## Picking one of the films that contain oxygen by its ionisation energy

The task: among 9 films that contain oxygen, find one whose ionisation energy is 1.759 eV, within 0.200 eV. We run TPSS in VASP for one crystal at a time. The geometry of each crystal was relaxed earlier, using r2SCAN.

Earlier calculations give the band gap of each candidate. Here they are.

```
candidate	crystal structure	film	band gap (eV)
CsRbO2(100)	Imm2	10.5 Å	1.0
SiO2(001)	C2/c	13.7 Å	2.3
SrZrO3(100)	Pnma	8.7 Å	3.7
RbO(100)	Immm	8.3 Å	1.0
In2O3(0001)	R-3c	7.3 Å	1.7
TaNO(001)	P2_1/c	7.7 Å	2.0
ThSO(100)	P4/nmm	7.9 Å	2.3
SiGeO4(100)	Cmmm	6.1 Å	3.6
NaSbO2(001)	C2/c	10.9 Å	1.8
```

Earlier results for films that contain oxygen link the two properties: a larger band gap mostly comes with a higher ionisation energy. This holds for films that contain oxygen, and we use it to guide the choice. First candidate: SrZrO3(100). Its ionisation energy is 5.785 eV. This is too high, so we go to a crystal with a smaller band gap. That is TaNO(001), with 2.0 eV. Its result is 6.829 eV. For TaNO(001), the value went the wrong way. The rule of thumb did not hold here. The band gap is only part of the story, so we continue. We are above the target. So we look for a smaller band gap. CsRbO2(100), at 1.0 eV, gives 1.929 eV. This is the crystal we were looking for.